**Matching a required volume per atom within crystals that contain neodymium**

The aim is to find which of 9 crystals that contain neodymium has a volume per atom of 12.92 Å³, to within 0.40 Å³. The volume per atom is calculated for one candidate at a time with SevenNet-0 in SevenNet 0.13.0.

For each candidate, the mean atomic mass is known in advance:

```
candidate  structure  mean atomic mass (u)
NdAgO2      I4_1/amd                  71.0
NdCdPd         P-62m                 121.0
Nd2NiSnO6     P4/mmm                  56.2
Nd2ZnO4       I4/mmm                  59.7
NdAuPb         P-3m1                 182.8
Nd2CuS4       I4/mmm                  68.6
NdHS          P4/nmm                  59.1
NdCN2F          Cmcm                  40.7
NdO        rock salt                  80.1
```

Earlier results for crystals that contain neodymium show that those with a higher mean atomic mass mostly have a larger volume per atom, which guides the choice of candidate.

The search starts with NdHS, which gives 17.37 Å³. The value is above the target. The next candidate has a lower mean atomic mass: NdCN2F, at 40.7 u, which gives 12.99 Å³. This is the crystal that matches 12.92 Å³, so the search finishes here.